We look for the strain along [010] under uniaxial stress at which the band gap of TiO2 (C2/m) reaches 2.784 eV within 0.007 eV, and answer this with vdW-DF-cx calculations in SIESTA. We use crystal structures that were relaxed beforehand with PBEsol. The available settings are -1.5, -0.75, 0, +0.75 and +1.5 %, and no others.

The search begins at 0 %, where the result is 2.800 eV.
The value is too high. With only one run we cannot tell the direction, so we try +1.5 % as well and obtain 2.734 eV.
The runs at 0 % and +1.5 % enclose the target. A run at +0.75 %, between them, yields 2.766 eV.
No available setting meets the target. The neighbours 0 % and +0.75 % bracket 2.784 eV, yet both miss it by more than the tolerance. 0 % comes closest, at 2.800 eV, and linear interpolation places the target near +0.35 %.